The in-plane stress of MgO (rock salt) is to be brought to -5.49 GPa (tolerance 0.50 GPa) by varying the biaxial strain in the (001) plane. Each run uses PET-OMAD-S in UPET 0.3.1. Settings that can be run are limited to -1.6, -0.8, +0.8 and +1.6 %.

Run 1, at -0.8 %, gives -2.79 GPa. The value is too high. More stretching needs more tensile stress, so the search moves to -1.6 %, which gives -5.83 GPa. Search complete after two runs: -1.6 %, with -5.83 GPa. By interpolation between the runs, the exact value -5.49 GPa corresponds to about -1.511 %.